The question is at which biaxial strain in the (10-10) plane the in-plane stress of Si (P6_3/mmc) reaches 4.121 GPa, within 0.500 GPa. Calculations with PET-OMat-S in UPET are used to answer it. No settings other than -3, -1.5, +1.5 and +3 % could be computed in this series.

At +3 %, the result was 5.315 GPa. The present result is too high, and because more stretching needs more tensile stress, the appropriate side of the range is clear. The next run, at +1.5 %, returned 2.825 GPa. The target of 4.121 GPa is bracketed by the results for +1.5 % and +3 %, which are neighbours among the available settings. Both miss the tolerance, so no setting is accepted. The result for +3 % is the closest, at 5.315 GPa. By linear interpolation the target would be reached at about +2.3 %.